Of 15 films that contain indium, the one whose surface energy equals 1.237 J/m² to within 0.040 J/m² is to be identified. Calculations are done singly, with MACE-MPA-0+D3(BJ) using MACE 0.3.16. The table below lists the mean nearest-neighbour distance of the candidates, taken from previous calculations.

\begin{tabular}{lrrr}
\hline
candidate & crystal structure & film & mean nearest-neighbour distance (Å) \\
\hline
InSb(11-20) & wurtzite & 7.0 Å & 2.8138 \\
In2SbAs(11-20) & R3m & 4.5 Å & 2.6675 \\
AlIn5N6(10-10) & P31m & 15.6 Å & 2.0427 \\
AlInP2(11-20) & R3m & 6.1 Å & 2.3800 \\
GaInSb2(11-20) & R3m & 6.8 Å & 2.6870 \\
InCuSeS(010) & Cc & 12.2 Å & 2.3564 \\
Al2Ga2InSb5(11-20) & R3m & 4.5 Å & 2.6563 \\
GaInO3(10-10) & P6\_3/mmc & 8.6 Å & 1.9818 \\
GaInN2(11-20) & R3m & 10.2 Å & 1.9665 \\
InCdAgSe3(010) & Cm & 10.7 Å & 2.5903 \\
Ga4InAs2P3(11-20) & R3m & 8.0 Å & 2.3875 \\
ScInCu2O4(010) & C2/m & 6.5 Å & 1.8967 \\
AlInAs2(11-20) & R3m & 8.4 Å & 2.4946 \\
In5Sb2AsP2(11-20) & R3m & 6.5 Å & 2.6178 \\
In4AsP3(11-20) & R3m & 6.3 Å & 2.5402 \\
\hline
\end{tabular}

Among films that contain indium, a larger mean nearest-neighbour distance has in earlier results mostly gone with a lower surface energy, and the selection is made accordingly. For GaInO3(10-10), the first candidate, the calculation gave 1.143 J/m². As the value is too low, the search moved to a smaller mean nearest-neighbour distance, choosing ScInCu2O4(010) (1.8967 Å). The calculation gave 1.213 J/m². The result matches the target of 1.237 J/m², so this is the crystal that was looked for. The search took two runs.